We ask at which share of Nb replaced by Mo the volume per atom of NbCo2 (cubic Laves) reaches 12.160 Å³, within 0.040 Å³, and answer this with MACE-MPA-0 calculations in MACE 0.3.16. Runs are available at 0, 25, 50, 75 and 100 % and at no other settings.

At 100 %, the starting point, the result is 12.031 Å³. Because the first run was already at a limit of the range and came out too low, the remaining choices all fall on one side. 50 % was next in line and produced 12.398 Å³. Following a straight line through the two most recent runs, we expect the target around 82 %. At 75 %, the nearest available setting, we obtain 12.232 Å³. The search ends without a match. Settings 75 % and 100 % are neighbours, and their results bracket the target of 12.160 Å³ without either falling within the tolerance. The closest is 75 %, with 12.232 Å³. Interpolating linearly between them puts the target at roughly 84 %.